**Screening crystals that contain aluminium by band gap**

Using PBE0@PBE in GPAW 26.7.0, I calculated the band gap for one candidate at a time, to find which of 11 crystals that contain aluminium reaches 1.866 eV within 0.200 eV. Before these calculations, the structures were relaxed with PBE. Each candidate's mean atomic mass, known in advance, is given below:

| candidate | mean atomic mass (u) |
|---|---|
| AlIn2N3 (I-4m2) | 50 |
| Al4SbAs2P (Pmm2) | 51 |
| AlAgTe2 (I-42d) | 98 |
| Al5GaP6 (P31m) | 33 |
| LuAlS3 (C2/m) | 60 |
| LaLuAl2O6 (Imm2) | 46 |
| Al4BiAs3O12 (R3m) | 37 |
| La2YAl3O9 (Cmmm) | 39 |
| Al2Ga3As5 (Imm2) | 64 |
| BaAl2SnO6 (R3) | 41 |
| Rb2Al2Sb2O7 (P-3m1) | 45 |

Among crystals that contain aluminium, a higher mean atomic mass has mostly gone together with a smaller band gap in earlier results, and this guided the search.

The search began with Al4SbAs2P, which gave 2.071 eV. Since this exceeds the target, I turned to a crystal with a higher mean atomic mass, namely LuAlS3 (60 u), and obtained 3.503 eV. The result for LuAlS3 moved away from the target, against the rule of thumb, so the mean atomic mass is evidently not all that counts. I continued the search nonetheless. As the value was too high, I moved to Al2Ga3As5, whose mean atomic mass of 64 u is higher. It gave 1.983 eV. This is the crystal sought. The search took three runs in total.